At what thickness of a film with (110) faces does the mean nearest-neighbour distance of Al2Cu (antifluorite) reach 2.4710 Å, within 0.0010 Å? Calculations with r2SCAN in the unnamed plane-wave code are used to answer this. Calculations are available at the following settings only: 4.1, 8.2, 12.3 and 16.4 Å.

The initial run is made at 8.2 Å and gives 2.4680 Å.

Since the result is too low and its trend with the setting is not yet known, a further run follows at 12.3 Å, with 2.4712 Å.

This falls within the tolerance of the target, so the search ends.